Which of the 10 crystals that contain zirconium has a longitudinal speed of sound of 6.073 km/s? A result within 0.100 km/s is accepted, and the longitudinal speed of sound is obtained for each candidate separately from SevenNet-l3i5 calculations in SevenNet.

For all candidates, the mean atomic mass is known in advance. The values are as follows.

```
candidate           mean atomic mass (u)
ZrTi2TaN4 (C2/m)                      53
Zr2SiGeO8 (I-4)                       34
Sr2ZrTiO6 (Amm2)                      41
Zr4CoPt3Si4 (Pm)                      93
Ca2Zr2SO5 (Pmn2_1)                    37
ZrW2Si2 (I4/mmm)                     103
ZrC (rock salt)                       52
BaSrZrTiO6 (F-43m)                    46
Zr2TiWSi4 (Pm)                        66
Sr2ZrTiO6 (Fm-3m)                     41
```

For crystals that contain zirconium, earlier results indicate that the longitudinal speed of sound is mostly lower where the mean atomic mass is higher. This trend is used in choosing the next candidate. The first candidate is ZrW2Si2, and its longitudinal speed of sound is found to be 4.904 km/s. This is too low, so a crystal with a lower mean atomic mass is taken next: Zr2TiWSi4, whose mean atomic mass is 66 u. It gives 6.064 km/s. Since the target of 6.073 km/s is met within the tolerance, this crystal is taken as the answer.